We search 9 crystals of space group P4_2/mnm for a band gap of 1.3 eV, with a tolerance of 0.2 eV, calculating one candidate at a time with HISS in the unnamed plane-wave code. Before these calculations, all structures were relaxed using r2SCAN.

We already know the mean atomic mass of all the candidates. The values are listed below.

| candidate | mean atomic mass (u) |
|---|---|
| MgSe | 52 |
| MgO | 20 |
| Ga3Ru | 78 |
| MgS | 28 |
| AlP | 29 |
| Ga3Os | 100 |
| BeO | 13 |
| MgTe | 76 |
| V8N | 47 |

In earlier results for crystals of space group P4_2/mnm, crystals with a higher mean atomic mass have usually had a smaller band gap. The search makes use of this trend. Our first candidate, MgTe, gives 3.6 eV. To bring the value down, we pick a crystal with a higher mean atomic mass: Ga3Os, at 100 u. This gives 1.3 eV. That is within the tolerance, so the search ends here after two runs.